The task is to find the share of Nb replaced by V that gives TaNbN2 (P-6) a lattice parameter a of 5.2367 Å, to within 0.0080 Å. The lattice parameter a is calculated with PBE in Quantum ESPRESSO 7.5. The settings open to calculation are 0, 33.3, 66.7 and 100 %.

The first run, at 33.3 %, gives 5.1909 Å.
The value falls short of the target. To learn the direction, we try 100 %, which gives 5.0843 Å.
By a linear estimate, the target lies at about 5 %. The closest setting we can use is 0 %, which gives 5.2350 Å.
This meets the target of 5.2367 Å within the tolerance. The search stops after three runs.